We seek, among 12 crystals that contain aluminium, one with an estimated Vickers hardness of 4.69 GPa (tolerance 0.10 GPa). Candidates are calculated one by one with PET-OMat-S in UPET 0.3.1.

The following table lists the formation energy for each candidate, taken from earlier calculations.

```json
[
  {"candidate": "AlGaIn6N8", "structure": "P3m1", "formation energy (eV/atom)": -0.200},
  {"candidate": "AlGa2As2N", "structure": "Pm", "formation energy (eV/atom)": -0.304},
  {"candidate": "Al2In3Sb4As", "structure": "R3m", "formation energy (eV/atom)": -0.121},
  {"candidate": "AlGa4As5", "structure": "I-4", "formation energy (eV/atom)": -0.360},
  {"candidate": "Al4AsP3", "structure": "Cm", "formation energy (eV/atom)": -0.584},
  {"candidate": "AlGa2As2P", "structure": "P3m1", "formation energy (eV/atom)": -0.407},
  {"candidate": "Al5GaSb3P3", "structure": "Cm", "formation energy (eV/atom)": -0.277},
  {"candidate": "Al2Ga2SbAs2P", "structure": "P2", "formation energy (eV/atom)": -0.331},
  {"candidate": "Al3Sb2P", "structure": "Imm2", "formation energy (eV/atom)": -0.275},
  {"candidate": "AlInP2", "structure": "R3m", "formation energy (eV/atom)": -0.404},
  {"candidate": "AlIn6As5N2", "structure": "Cm", "formation energy (eV/atom)": -0.095},
  {"candidate": "Al2InBAs4", "structure": "P3m1", "formation energy (eV/atom)": -0.088}
]
```

Earlier results for crystals that contain aluminium show that those with a higher formation energy mostly have a lower estimated Vickers hardness. This guides the choice.

Starting with AlIn6As5N2, the calculated estimated Vickers hardness is 4.50 GPa. Too low. We therefore take Al2In3Sb4As, whose formation energy is lower (-0.121 eV/atom), and obtain 3.22 GPa. For Al2In3Sb4As the value moved the wrong way, so the formation energy is clearly not the only factor. The search carries on. Since the value falls short of the target, we choose a lower formation energy: Al5GaSb3P3 (-0.277 eV/atom), which gives 4.74 GPa. That is close enough to the target, so this crystal is the answer.